Among 10 crystals of space group P2_13, we want one whose volume per atom comes to 11.4 Å³, within 0.3 Å³. Calculations run one candidate at a time with PET-OMat-S in UPET. The table below lists the mean atomic mass of each candidate, which is already known.

| candidate | mean atomic mass (u) |
|---|---|
| FePb | 132 |
| RhSi | 65 |
| BeAu | 103 |
| PtSnSe | 131 |
| WGe | 128 |
| AlIr | 110 |
| FeSn | 87 |
| IrSi | 110 |
| CoSi | 44 |
| TaGe | 127 |

Past results for crystals of space group P2_13 point the way: a higher mean atomic mass has mostly come with a larger volume per atom, and the choice follows from that.

The search begins with TaGe. Its volume per atom is 17.0 Å³.

Being too high, this points towards a lower mean atomic mass. The candidate RhSi, with a mean atomic mass of 65 u, gives 13.1 Å³.

The result is too high, so the next mean atomic mass should be lower. CoSi has 44 u. It gives 10.9 Å³.

We are closing this search with no hit. Judging by the results so far and the rule we searched by, the mean atomic mass of the wanted crystal should lie between 44 u and 65 u. None of the untried candidates has a mean atomic mass in that interval. The closest was CoSi, with 10.9 Å³.